At which biaxial strain in the (0001) plane would the volume per atom of BaZrB2O6 (R-3) come to 13.044 Å³, within 0.008 Å³? We answered this with PBEsol runs in VASP. The available runs covered -2, -1, 0, +1 and +2 % and no other settings.

Starting at +2 %, we obtained 13.200 Å³. So far the value had been too high. As stretching a crystal usually gives it more volume, the search continued at +1 %, where the result was 13.121 Å³. Following a straight line through the previous two runs to about 0.0 %, we ran at the nearest setting, 0 %, and obtained 13.059 Å³. The direction was right but the step too small, so we tried -2 %. This gave 12.988 Å³. The results at -2 % and 0 % bracketed the target. A run at -1 %, between the two, gave 13.017 Å³. No setting met the tolerance. The target of 13.044 Å³ lay between the results for -1 % and 0 %, which are neighbouring settings, but neither was close enough. The closest was 0 %, at 13.059 Å³, and a straight line between the two results reached the target at about -0.4 %.

The runs are listed below in the order in which they were done.

| strain (%) | volume per atom (Å³) |
|---|---|
| 2 | 13.200 |
| 1 | 13.121 |
| 0 | 13.059 |
| -2 | 12.988 |
| -1 | 13.017 |